We want the biaxial strain in the (0001) plane at which GeO2 (P3_221) has a density of 3.98 g/cm³, within 0.01 g/cm³. The calculations for this are done with PBE in ABINIT. The available settings are -1.2, 0, +1.2 and +2.4 %, and runs can only be done at these values.

We start at 0 % and get 4.05 g/cm³. The value so far is too high. Since stretching a crystal usually lowers its density, the next run uses +1.2 %, and it gives 3.98 g/cm³. We have hit the target of 3.98 g/cm³ closely enough, so no more runs are needed. In total the search took two runs.